**Among films with (11-20) faces that contain oxygen, a crystal with the right electron affinity**

One of 13 films with (11-20) faces that contain oxygen is wanted with an electron affinity of 3.46 eV, within 0.10 eV. Candidates are calculated one at a time with PBEsol, using GPAW 26.7.0.

Earlier calculations already provide the mean nearest-neighbour distance of each candidate, listed in the table below.

```
candidate	crystal structure	film	mean nearest-neighbour distance (Å)
MgZnO2(11-20)	R-3m	4.5 Å	2.0090
ZnCdO2(11-20)	R3m	8.4 Å	1.9678
AlCuO2(11-20)	P6_3/mmc	4.3 Å	1.8082
LuYO3(11-20)	P6_3/mmc	3.6 Å	2.0939
YAlO3(11-20)	R-3c	7.9 Å	1.9334
La2SO2(11-20)	P-3m1	6.0 Å	2.4212
Mg5Zn3Sn2O10(11-20)	–	8 Å, Sn at the surface	1.9522
NaYSO(11-20)	P3m1	8.5 Å	2.1837
BaMgC2O6(11-20)	R-3m	10.1 Å	1.4984
Al2CO(11-20)	P-6m2	5.2 Å	1.9390
WO3(11-20)	P6/mmm	8.6 Å	1.9103
Ti2SiO3(11-20)	–	8 Å, Si at the surface	1.9946
Cs2O(11-20)	R-3m	6.2 Å	2.6167
```

In earlier calculations on films with (11-20) faces that contain oxygen, a larger mean nearest-neighbour distance has mostly been accompanied by a smaller electron affinity, which gives the search a sensible direction.

The first candidate is NaYSO(11-20), and its electron affinity comes out at 2.03 eV.

The value lies below the target. A smaller mean nearest-neighbour distance is needed, and WO3(11-20), with 1.9103 Å, gives 6.25 eV.

Following a straight line through the last two points leads to a mean nearest-neighbour distance of about 2.0911 Å. The best match left is LuYO3(11-20), with 2.0939 Å, and the calculation returns 2.09 eV.

A linear estimate places the target at a mean nearest-neighbour distance of around 2.0334 Å, so the next candidate is MgZnO2(11-20), whose mean nearest-neighbour distance is 2.0090 Å. It gives 4.03 eV.

The search closes here with nothing found. The results so far, read together with the rule that guided each choice, place the wanted mean nearest-neighbour distance between 2.0090 Å and 2.0939 Å. No candidate left to try lies in that range, and the closest any result came was MgZnO2(11-20)'s 4.03 eV.